The target is a mean nearest-neighbour distance of 2.3033 Å for InCo3PbS2 (R-3m), with a tolerance of 0.0009 Å. Runs with PET-OMat-S in UPET are made at different values of the biaxial strain in the (0001) plane until it is met. Calculations are available only at -4.5, -3, -1.5 and 0 %.

The initial run is made at 0 % and gives 2.3211 Å.

So far the value is too high. The relevant fact is that stretching a crystal usually moves its atoms apart. Accordingly, -3 % is tried next. Its result is 2.3081 Å.

Drawing a straight line through the two latest points places the target near -4.1 %. The run is made at -4.5 %, the nearest available setting, and gives 2.3031 Å.

This result is within the tolerance. No further run is needed.

The complete sequence of runs is given in the table that follows.

```
strain (%)  mean nearest-neighbour distance (Å)
0                                        2.3211
-3                                       2.3081
-4.5                                     2.3031
```